Question: which of 16 crystals that contain tellurium reaches a formation energy of −0.38 eV/atom, to within 0.02 eV/atom? Candidates are run one after another with LDA in CP2K.

Here is the mean nearest-neighbour distance for each candidate, taken from earlier calculations.

```
candidate	mean nearest-neighbour distance (Å)
GaBiSb2Te6 (R3m)	2.975
MgZn3Te2Se2 (P3m1)	2.511
ZrTe5 (Cmcm)	2.887
Zn3Cd2Te5 (R3m)	2.648
Zr2TiSnTe8 (P2/m)	2.799
TiSiTe2 (Pmm2)	2.670
InSb3Te4Se2 (R3m)	2.921
GeSnTeSe (R3m)	2.823
Cd4Te2SeS (Pm)	2.611
Fe2TeSe3 (Pm)	2.356
AlBiSb2Te6 (R3m)	2.959
Cd4Te2SeS (P-42m)	2.617
GeSnSb4Te5S3 (Cm)	2.769
InBiSb2Te6 (R3m)	3.008
Sb4Te2Se3S (Pm)	2.807
In2Bi2Te3 (R-3m)	2.962
```

Among crystals that contain tellurium, a larger mean nearest-neighbour distance has mostly gone with a higher formation energy in earlier results, and the search uses that as a guide.

Starting with GaBiSb2Te6, we get −0.14 eV/atom. Since that is too high, we pick TiSiTe2, whose mean nearest-neighbour distance is smaller at 2.670 Å. Its result is −0.21 eV/atom. Too high. We move to a smaller mean nearest-neighbour distance and try MgZn3Te2Se2 (2.511 Å), which gives −0.59 eV/atom. A straight line through the last two results puts the target at a mean nearest-neighbour distance of about 2.599 Å. Of the crystals left, Cd4Te2SeS (Pm) comes nearest (2.611 Å) and gives −0.45 eV/atom. Drawing a straight line through the last two points, the target should sit near a mean nearest-neighbour distance of 2.661 Å. Zn3Cd2Te5 is nearest among those left, with 2.648 Å, and comes out at −0.38 eV/atom. This crystal is the one we were after, and the search ends.